For Al (fcc), the pressure is sought that brings the elastic constant C44 to 42.5 GPa, within 1.0 GPa, using PBEsol calculations in VASP 6.6.1. No setting other than 0, 3, 6 and 12 GPa can be run.

The search starts at 0 GPa, which gives 39.0 GPa.

An extreme setting was tried first and returned a value below the target. The search continues on the one side left, with 3 GPa, which gives 46.2 GPa.

Between 0 GPa and 3 GPa the result crosses 42.5 GPa, yet neither setting falls within tolerance. The nearer of the two is 0 GPa, giving 39.0 GPa. Interpolating linearly between them gives about 1.5 GPa for the target.